The band gap of TiSi3O8 (P3m1) is to reach 3.832 eV, within 0.030 eV, by a suitable choice of biaxial strain in the (10-10) plane. Calculations with optB88-vdW in CP2K 2026.2 find it. Before these calculations, the crystal structures were relaxed with r2SCAN. Only the settings 0, +1.5, +3 and +4.5 % can be used for runs.

The first run, at +1.5 %, gives 4.014 eV.

One run above the target fixes no direction, so a second is made at +3 %, giving 3.830 eV.

This is within the tolerance, and the search stops here, after two runs.

An interpolation between the runs gives about +2.98 % for exactly 3.832 eV.